Question: at which biaxial strain in the (001) plane does SiO2 (rutile) reach a maximum zone-centre phonon frequency without LO shift of 861.95 cm⁻¹, to within 2.00 cm⁻¹? The answer comes from PET-OMat-S calculations run in UPET. Keep in mind that results exist only at 0, +0.75, +1.5 and +2.25 %.

Starting at 0 %, we get 900.21 cm⁻¹. An extreme setting was tried first. The value there is too high. Only one direction is left open. Setting +1.5 % is run next. It yields 875.47 cm⁻¹. A linear estimate from the last two runs points to about +2.32 %. We use +2.25 %, the closest setting available, and get 862.52 cm⁻¹. That result is within the tolerance, which ends the search.